### Selecting from crystals of space group Fmmm by density

The task is to find which of 12 crystals of space group Fmmm has a density of 5.072 g/cm³, within 0.400 g/cm³. The density is calculated for one candidate at a time with r2SCAN in the unnamed code. The following table gives the known mean atomic mass of each candidate.

| candidate | mean atomic mass (u) |
|---|---|
| Te | 127.60 |
| V | 50.94 |
| Cu | 63.55 |
| Al | 26.98 |
| Sb | 121.76 |
| Hf | 178.49 |
| Tl | 204.38 |
| Se | 78.97 |
| B | 10.81 |
| W | 183.84 |
| I | 126.90 |
| Mg | 24.30 |

In earlier results for crystals of space group Fmmm, the density has mostly been higher where the mean atomic mass is higher, so the mean atomic mass serves as a guide for picking candidates.

We start with Hf, which gives 12.198 g/cm³. Since the value is too high, we pick Se, whose mean atomic mass is lower at 78.97 u. The calculation gives 4.641 g/cm³. That is too low, so the next candidate has a higher mean atomic mass: I, with 126.90 u. It gives 5.197 g/cm³. This crystal therefore meets the target of 5.072 g/cm³, and the search is complete after three runs.